We want the biaxial strain in its plane at which the mean nearest-neighbour distance of MnCdCl4 (single layer) reaches 2.5553 Å, within 0.0010 Å, and we find it with PBEsol calculations in GPAW. The settings we can actually compute are 0, +1.2, +2.4 and +3.6 %, and that is the full list.

Our first try is at 0 %, and it comes out at 2.5374 Å. Right now we are too low. Here the physics helps: stretching a crystal usually moves its atoms apart. That points us to +1.2 %, which gives 2.5457 Å. We take a linear estimate through the last two runs: about +2.6 %. The nearest available setting, +2.4 %, gives 2.5547 Å. We are within the tolerance now, so we can stop. In total it takes three runs.